Which of the crystals that contain ruthenium has the wanted formation energy

You want to know which of 16 crystals that contain ruthenium comes to a formation energy of -0.760 eV/atom, give or take 0.080 eV/atom. I work through them one at a time with r2SCAN in the unnamed plane-wave code.

I start from the known mean atomic mass of the candidates, listed here.

| candidate | mean atomic mass (u) |
|---|---|
| RuMo (P-3m1) | 99 |
| PtRu11 (Pmm2) | 109 |
| Ti2AlRu (P3m1) | 56 |
| IrRuSi4 (P4/mmm) | 68 |
| LaCd2Ru2B (P4/mmm) | 96 |
| CoRu2 (P-62m) | 87 |
| Al4Ni3Ru (P4/mmm) | 48 |
| MgRuO3 (R3c) | 35 |
| ScGa2Ru (Heusler) | 71 |
| AlRu5 (P-6m2) | 89 |
| NiRuGe (P4/nmm) | 77 |
| TaNbRu2 (P4mm) | 119 |
| RuMoN (P4/nmm) | 70 |
| Al2NiRu (P4/mmm) | 53 |
| HfTi2RuO8 (Pm) | 42 |
| Sc3Ru2 (P6_3/m) | 67 |

I let earlier results for crystals that contain ruthenium guide the choice. In those, the formation energy is mostly higher where the mean atomic mass is higher.

I start with TaNbRu2, which gives -0.322 eV/atom. Since the result lies above the target, I pick PtRu11, whose mean atomic mass is lower at 109 u. It gives 0.004 eV/atom. PtRu11 breaks the rule of thumb and lands further from the target. The mean atomic mass is only part of it. Since the result lies above the target, I pick CoRu2, whose mean atomic mass is lower at 87 u. It gives 0.201 eV/atom. Against the rule of thumb, CoRu2 takes me further from the target. Clearly more than the mean atomic mass matters. Since the result lies above the target, I pick Al2NiRu, whose mean atomic mass is lower at 53 u. It gives -0.744 eV/atom. This meets the target -0.760 eV/atom within the tolerance, and the search ends with this crystal.